Which of 11 crystals that contain oxygen has a density of 3.16 g/cm³, to within 0.20 g/cm³? To answer this, the density is calculated with MACE-MPA-0 in MACE 0.3.16 for one candidate at a time.

For each candidate, the mean atomic mass is already available and is listed below.

| candidate | mean atomic mass (u) |
|---|---|
| ZnCdGe4O10 (Amm2) | 39 |
| Ti2N2O (I4/mmm) | 28 |
| HfNbPb2O6 (I4mm) | 78 |
| MgCd2O3 (P3m1) | 50 |
| Bi2O3 (P2_1/c) | 93 |
| LaNbPb2O6 (Amm2) | 74 |
| Sc2B2S5O (C2) | 29 |
| CaZn5O6 (P31m) | 39 |
| MgZnGa4O8 (F-43m) | 35 |
| Ti2AlCuO6 (R3) | 28 |
| ZnAlGaO4 (Imma) | 32 |

In earlier results for crystals that contain oxygen, the mean atomic mass and the density mostly rise together, those with a higher mean atomic mass having a higher density. This serves as a guide to the choice.

The search begins with MgZnGa4O8, whose density is calculated to be 5.46 g/cm³. The result lies above the target. A candidate with a lower mean atomic mass is therefore selected, namely Ti2N2O, at 28 u, and its calculation yields 3.21 g/cm³. Accordingly, this is the crystal that was looked for, and no further candidates need be examined.